The question is which biaxial strain in the (0001) plane gives GaN (wurtzite) a static permittivity of 10.13, within 0.05. Runs at several settings with r2SCAN in the unnamed code answer it. For reference, the available settings are -2, -1, 0, +1 and +2 %, and no others.

A first run is made at 0 %. The result is 9.89. Since the result is too low and the direction is not yet known, the next run is at -1 %. It yields 9.67.

A linear estimate based on the two most recent runs points to about +1.1 %. Running at the nearest setting, +1 %, gives 10.14. That is close enough to the target of 10.13, and the search stops here.